This search looks for the share of N replaced by P at which the heat capacity at 300 K of BN (wurtzite) equals 8 J/(K·mol of atoms), to within 1 J/(K·mol of atoms). All runs are done with PBEsol in VASP. Only 0, 25, 50, 75 and 100 % are possible as settings for the runs.

The first setting is 100 %, and it gives 15 J/(K·mol of atoms). The first run used a setting at one end of the range, and its result was too high. Only settings on one side of it remain. The next run uses 50 % and gives 13 J/(K·mol of atoms).

The last step went the right way but not far enough. The next run, further on at 0 %, gives 8 J/(K·mol of atoms). That lies within the tolerance around the target of 8 J/(K·mol of atoms). The search stops here.